## Screening crystals that contain niobium for a target formation energy

Among 9 crystals that contain niobium, one with a formation energy of −1.97 eV/atom, within 0.06 eV/atom, is sought. Calculations with MACE-MPA-0+D3(BJ) in MACE 0.3.16 are run one candidate at a time. We start from known values of the mean nearest-neighbour distance. Earlier calculations give them for all candidates, as listed below.

| candidate | mean nearest-neighbour distance (Å) |
|---|---|
| K2NbBiO6 (Fm-3m) | 2.20 |
| LiNbO3 (R-3c) | 1.98 |
| NaNbSe3 (R3c) | 2.54 |
| NbGaO4 (P-4m2) | 1.94 |
| LaYNb2O8 (C2) | 1.99 |
| NbCuO3 (R-3c) | 2.00 |
| Y2TaNbO8 (P2) | 1.99 |
| Ca2ScNbO6 (P4/mmm) | 2.12 |
| YScTaNbO8 (P2) | 1.97 |

For crystals that contain niobium, earlier results link the mean nearest-neighbour distance and the formation energy. A larger mean nearest-neighbour distance mostly means a higher formation energy. The choice of candidates follows this rule.

The first candidate is Ca2ScNbO6. Its formation energy comes out at −3.15 eV/atom.

Too low. A crystal with a larger mean nearest-neighbour distance is next. NaNbSe3 has 2.54 Å and gives −0.72 eV/atom.

This is too high, so the next candidate has a smaller mean nearest-neighbour distance: K2NbBiO6, with 2.20 Å. It gives −2.00 eV/atom.

This matches the target of −1.97 eV/atom. The search stops with this crystal.